## Screening films that contain titanium for a target density of states near the Fermi level

Among 11 films that contain titanium, I look for one whose density of states near the Fermi level is 0.15 states/eV per atom within 0.03 states/eV per atom. Each candidate gets its own PBE calculation in GPAW 26.7.0.

For each candidate, the mean nearest-neighbour distance from earlier calculations is:

| candidate | crystal structure | film | mean nearest-neighbour distance (Å) |
|---|---|---|---|
| TiAl6Mo(010) | C2/m | 7.6 Å | 2.67 |
| TiTa2C3(10-10) | P-3m1 | 5.4 Å | 2.03 |
| TiSi(010) | – | 13 Å, Ti at the surface | 2.63 |
| Ti2Nb(111) | – | 14 Å, Nb at the surface | 2.88 |
| TiAl2(111) | fluorite | 17.8 Å | 2.66 |
| Ti2NCl(11-20) | P-6m2 | 6.0 Å | 2.14 |
| KTiS2(11-20) | R-3m | 7.3 Å | 2.57 |
| TiW4(100) | C2/m | 19.4 Å | 2.67 |
| TiC(0001) | P6_3/mmc | 17.2 Å | 2.08 |
| Ti2Pd(110) | I4/mmm | 11.0 Å | 2.70 |
| TiWO4(100) | I-4m2 | 5.9 Å | 1.87 |

I choose the next candidate using a trend seen earlier for films that contain titanium: where the mean nearest-neighbour distance is larger, the density of states near the Fermi level is mostly higher as well.

1. First I calculate KTiS2(11-20) and get 0.42 states/eV per atom.
2. That is too high, so I take a crystal with a smaller mean nearest-neighbour distance next: TiC(0001), whose mean nearest-neighbour distance is 2.08 Å. It gives 0.15 states/eV per atom.

The result lies within the tolerance, so this crystal is the one sought.